The ionisation energy across films that contain bromine and how to locate a target value

Which of these 10 films that contain bromine has an ionisation energy of 5.2 eV, within 0.1 eV? We calculate the ionisation energy with PBE in SIESTA 5.4.2, one candidate at a time. The structures used here had already been relaxed with another method, PBEsol.

The table below lists the band gap of each candidate, taken from earlier calculations.

| candidate | crystal structure | film | band gap (eV) |
|---|---|---|---|
| LiBr(001) | – | 14 Å, Li at the surface | 5.3 |
| Na2Li3Br5(001) | – | 14 Å, Na at the surface | 5.2 |
| K5Br2Cl3(100) | Immm | 9.0 Å | 4.5 |
| Cs3Rb3IBr2Cl3(100) | Cmm2 | 8.7 Å | 4.1 |
| Ti2SnBrN3(110) | P4/mmm | 4.3 Å | 0.4 |
| CsVBr3(11-20) | P6_3/mmc | 7.5 Å | 0.6 |
| Cs5Br4Cl(100) | I4/m | 16.9 Å | 4.4 |
| Si3Br(111) | – | 9 Å, H-capped, Br at the surface | 0.9 |
| Li3Cu2Br5(001) | – | 14 Å, Cu at the surface | 1.2 |
| MnSbS2Br(010) | C2/m | 7.6 Å | 0.8 |

Among films that contain bromine, a larger band gap has mostly gone with a higher ionisation energy in earlier results. This tells us where to look first.

Our first calculation is for LiBr(001), with a result of 6.5 eV.

That is too high, so we turn to a crystal with a smaller band gap: Li3Cu2Br5(001), with 1.2 eV. It gives 4.8 eV.

Since we are below the target, we move to a larger band gap. The candidate is Cs5Br4Cl(100) (4.4 eV), and it gives 5.2 eV.

This crystal meets the target of 5.2 eV within the tolerance, so it is the one we were looking for. The search took three runs.